To find out at which biaxial strain in the (0001) plane the mean nearest-neighbour distance of Na2PdC2 (P-3m1) equals 1.973 Å to within 0.002 Å, a series of PET-OMat-S calculations was run in UPET. Only the settings -2, -1, 0, +1 and +2 % were available for the runs.

The search begins at −2 %, where the result is 1.949 Å.

Physics gives a clear hint here: stretching a crystal usually moves its atoms apart. With the value too low, the next setting to try was −1 %, and it produced 1.959 Å.

From a linear estimate based on the last two runs, the target should be reached at about +0.4 %. Running at the nearest available setting, 0 %, gives 1.969 Å.

The last step went in the right direction but not far enough, so the next run was made further on at +1 %, which gives 1.979 Å.

Neither 0 % nor +1 % meets the tolerance, although the target of 1.973 Å lies between their results and the two settings are neighbours. The closest result is 1.969 Å, from 0 %. Drawing a straight line between both results gives about +0.4 % for the target.